At which share of O replaced by N does the maximum atomic spin moment of LiVMnO4 (Cmcm) reach 4.590 μB, within 0.008 μB? Calculations with PBE+U in SIESTA can answer this. Before these calculations, the structures had been relaxed with r2SCAN. Runs were possible at a fixed set of settings only. These were 0, 4.17, 6.25 and 12.5 %.

The first run is at 4.17 %. It gives 4.606 μB. The result is above the target. We need a second point to learn the direction. At 12.5 %, we get 4.289 μB.

One result is above the target and the other below, at 4.17 % and 12.5 %. A run at 6.25 %, in between, gives 4.585 μB. That is within the tolerance, and the search ends. The runs suggest, by interpolation, that 4.590 μB itself is reached at about 5.75 %.